The task is to find the strain along [0001] under uniaxial stress at which the mean nearest-neighbour distance of GaBSbP (P3m1) reaches 2.161 Å, within 0.001 Å, using PBE calculations in GPAW. Only the settings -4.5, -3, -1.5 and 0 % were available for the runs.

The first run, at -3 %, gives 2.154 Å. The value so far is too low. Since stretching a crystal usually moves its atoms apart, the next setting is -1.5 %, which gives 2.162 Å. Here the target of 2.161 Å is met within the tolerance, after two runs in total. Between the runs, an interpolation places the setting for exactly 2.161 Å near -1.69 %.